This section asks what strain along [001] under uniaxial stress brings the volume per atom of Rb (bcc) to 86.224 Å³. A tolerance of 0.020 Å³ applies, and the calculations use PBEsol in VASP. Runs can be carried out at 0, +1, +2 and +3 %, and at no other setting.

At 0 %, the first calculation gives 86.384 Å³. The opening run, at an outermost setting, returned a value above the target. All remaining candidates lie on one side of it. The search continues with +1 %, which gives 86.230 Å³. This result is within the tolerance. No further run is needed.